**Screening crystals of space group P1 that contain sulfur for a target band gap**

The aim is to find, among 11 crystals of space group P1 that contain sulfur, one with a band gap of 1.602 eV, within 0.060 eV. We calculate the band gap for one candidate at a time with r2SCAN in GPAW. The mean nearest-neighbour distance of every candidate is already known from earlier calculations:

| candidate | mean nearest-neighbour distance (Å) |
|---|---|
| Al4Cu4Te3SeS4 | 2.37 |
| ZrGe2S2O4 | 1.87 |
| Ge2SnS2O4 | 1.88 |
| ZrZnCu2Se3S | 2.37 |
| Ge2SnS5O | 2.10 |
| Al4Cu4TeSe3S4 | 2.34 |
| Al2Cu2TeSeS2 | 2.36 |
| Na6B2Se5S | 2.35 |
| ZnCu2SnSe3S | 2.37 |
| TiGe2S2O4 | 1.86 |
| Ge2SnS4O2 | 1.99 |

Among crystals of space group P1 that contain sulfur, a larger mean nearest-neighbour distance has mostly gone with a smaller band gap in earlier results, and the search uses that as a guide.

We start with ZrGe2S2O4, which gives 2.768 eV. That is too high, so next comes a crystal with a larger mean nearest-neighbour distance: Al4Cu4TeSe3S4, at 2.34 Å. It gives 1.722 eV. Too high. We move to a larger mean nearest-neighbour distance and try ZrZnCu2Se3S (2.37 Å), which gives 1.088 eV. Since that is too low, we pick Na6B2Se5S, whose mean nearest-neighbour distance is smaller at 2.35 Å. Its result is 2.506 eV. The result is above the target, so the next candidate should have a larger mean nearest-neighbour distance. Al2Cu2TeSeS2, with 2.36 Å, comes out at 1.657 eV. So this is the crystal we were looking for.